This search looked for the share of Si replaced by Sn that gave SiGe (zinc blende) a shear modulus of 40.62 GPa, within 1.00 GPa. The shear modulus was calculated with r2SCAN, using the unnamed plane-wave code. Because runs were possible at 0, 25, 50, 75 and 100 % only, the search was restricted to this set of settings.

The search began at 100 %, with a result of 36.11 GPa. With the first result too low at the outermost setting, only one direction was left to search. I then ran 50 %, and it gave 46.95 GPa. The last two runs, joined by a straight line, pointed to about 79 %. Since the nearest available setting was 75 %, the run was made there. It gave 40.87 GPa. As this was close enough to 40.62 GPa, the search was finished.